The task is to find, among 14 crystals that contain chromium, a crystal whose maximum atomic spin moment is 1.242 μB to within 0.100 μB. Candidates are computed one by one with PBEsol in VASP. From earlier calculations, the candidates have these values of volume per atom:

```
candidate	structure	volume per atom (Å³)
CrFeCu2Sb2	P4mm	16.01
CrMoN3F3	Cm	14.31
VCrWO6	P-42_1m	10.26
CrCoAs2	Pmc2_1	13.54
VCrO4	Cmcm	11.37
Cr2CuS4	C2/m	14.38
MgCrO3	cubic perovskite	9.91
CaMgCr4O8	F-43m	10.96
CrGeTe2	Pnnm	24.25
ZrCrAgS4	P2_1/m	18.88
ZnCrSi	C2	12.52
NbCrO4	Cmmm	10.63
CrTlTe2	P4/mmm	25.61
Cs2KCrF6	Fm-3m	17.87
```

Earlier results for crystals that contain chromium show that those with a larger volume per atom mostly have a larger maximum atomic spin moment. This guides the choice of the next candidate.

For the first candidate, CrTlTe2, the calculation gives 3.921 μB. That is too high, so next we take a crystal with a smaller volume per atom: VCrO4, whose volume per atom is 11.37 Å³. It gives 2.672 μB. The result lies above the target. We therefore move to VCrWO6, with a smaller volume per atom of 10.26 Å³, and obtain 2.710 μB. The result for VCrWO6 moved away from the target, against the rule of thumb, so the volume per atom is evidently not all that counts. We continue the search. To bring the value down, we pick MgCrO3, whose volume per atom of 9.91 Å³ is smaller. This yields 1.289 μB. This is the crystal we were looking for, and the search ends here.